The aim is to find the biaxial strain in the (001) plane at which Ba2SnPbO6 (Fm-3m) attains a band gap of 0.52 eV (tolerance 0.03 eV). Calculations with HSE06 in VASP are used to answer this. The crystal structures had been relaxed beforehand with PBE. Only the settings -2, -1, 0 and +2 % are accessible to the calculations.

The run at +2 % returns 0.00 eV.

An extreme setting was used for the first run, and the resulting value fell short of the target. The remaining settings all lie on one side of it. Of these, 0 % came next and gave 0.31 eV.

On a linear estimate from the last two runs, about -1.4 % is required. The run at -1 %, closest to this, gives 0.50 eV.

The value is sufficiently close to the target of 0.52 eV, and the search is complete after three runs.